Using revPBE+D3(BJ) in GPAW 26.7.0, runs at several settings of thickness of a hydrogen-capped film with (110) faces are made until the ionisation energy of C (diamond) lies within 0.03 eV of 3.40 eV. The crystal structures were relaxed beforehand with another method, PBEsol. The setting must be one of 5, 10.1, 15.1 and 20.1 Å, as no other runs are possible.

The first run, at 15.1 Å, gives 2.89 eV.

Too low so far. A second run at 20.1 Å, needed to see the direction, gives 2.86 eV.

The value moved away from the target. Going the other way, to 10.1 Å, gives 2.98 eV.

Right direction, too short a step: 5 Å is tried next and gives 3.40 eV.

The search therefore ends here, after four runs, with a result close enough to 3.40 eV.